## Step by step: reaching a chosen volume per atom in AlN (zinc blende) by changing the biaxial strain in the (001) plane

Our question is simple to state: what biaxial strain in the (001) plane brings the volume per atom of AlN (zinc blende) to 10.469 Å³, to within 0.008 Å³? Calculations with MEAM in LAMMPS will tell us. Runs are available at -1.6, -0.8, 0, +0.8 and +1.6 % and at no other settings.

We start at 0 % and get 10.397 Å³. It helps to recall that stretching a crystal usually gives it more volume. With the value too low, this points us toward +0.8 %, which gives 10.437 Å³. A linear estimate from the last two runs points to about +1.44 %. The nearest setting available is +1.6 %, and there the result is 10.469 Å³. This is within the tolerance of the target, so the search ends here after three runs.